The question is which of 11 thallium-doped crystals has a change in volume per atom of 1.8 %, within 0.1 %. The change in volume per atom is calculated with HSE06 in the unnamed plane-wave code, one candidate at a time.

Values of the distance to the site's neighbours, known from earlier calculations, are given for each candidate in the table below.

```
candidate   crystal structure                      defect  mean distance to neighbours (Å)
Sc2AlSi2               P4/mbm  Tl-doped, cell of 30 atoms                           2.7480
InBiO3                    R3c  Tl-doped, cell of 40 atoms                           2.2672
ScInPdPt                F-43m  Tl-doped, cell of 32 atoms                           2.8837
InAg2BSe4                 I-4  Tl-doped, cell of 32 atoms                           2.6750
InCuSe2                 I-42d  Tl-doped, cell of 32 atoms                           2.6665
In2SnBi2                 C2/m  Tl-doped, cell of 30 atoms                           3.2125
In3AgP2Se2              P-4m2  Tl-doped, cell of 32 atoms                           2.5998
AlAgO2               P6_3/mmc  Tl-doped, cell of 32 atoms                           2.1570
Mg2Pt                  I4/mcm  Tl-doped, cell of 24 atoms                           2.8539
Al4C3                    R-3m  Tl-doped, cell of 49 atoms                           2.0805
SiN2                     Pa-3  Tl-doped, cell of 48 atoms                           2.1410
```

The choice is guided by earlier results for thallium-doped crystals: in these, a larger distance to the site's neighbours mostly comes with a smaller change in volume per atom.

Tl-doped InAg2BSe4 comes first and gives 0.5 %. This is too low, so a crystal with a smaller distance to the site's neighbours is next: Tl-doped InBiO3, with 2.2672 Å. It gives 1.0 %. The value is too low, which points to a smaller distance to the site's neighbours. The next candidate, Tl-doped Al4C3 at 2.0805 Å, gives 1.8 %. This is the crystal that matches 1.8 %, found after three runs.